Calculations with SevenNet-0+D3(BJ) in SevenNet are used to find which of 10 crystals that contain gold has a volume per atom of 26.818 Å³, within 0.800 Å³. They are made for one candidate at a time.

Before any calculation, we have the mean atomic mass of each candidate, as listed below.

| candidate | structure | mean atomic mass (u) |
|---|---|---|
| Au2SO4 | Fddd | 70.00 |
| AlAuSe2 | Pmn2_1 | 95.47 |
| AuBiAsCl | R3m | 129.08 |
| Au2O3 | Fdd2 | 88.39 |
| Au2IBr | I4_1md | 150.19 |
| RbAuBr3 | C2/m | 104.43 |
| AuI | zinc blende | 161.94 |
| LiTa2AuO6 | R3 | 66.18 |
| CuAuICl | Pmm2 | 105.72 |
| Au2S | Pn-3m | 142.00 |

For crystals that contain gold, previous results indicate that the mean atomic mass and the volume per atom tend to rise together, those with a higher mean atomic mass mostly having a larger volume per atom. We use this to pick candidates. The first candidate is Au2SO4, whose volume per atom comes out as 16.621 Å³. To bring the value up, we move to a higher mean atomic mass and take CuAuICl, at 105.72 u. The calculation gives 22.855 Å³. A linear estimate from the last two results places the target near a mean atomic mass of 128.43 u. The closest candidate left is AuBiAsCl, with 129.08 u. It yields 29.040 Å³. The search therefore finishes without finding the crystal it was meant to find. From the values obtained and the rule behind the choice of candidates, one expects that crystal to have a mean atomic mass in the range from 105.72 u to 129.08 u. The candidates still untried all lie outside this range. The closest value seen so far is 29.040 Å³, obtained for AuBiAsCl.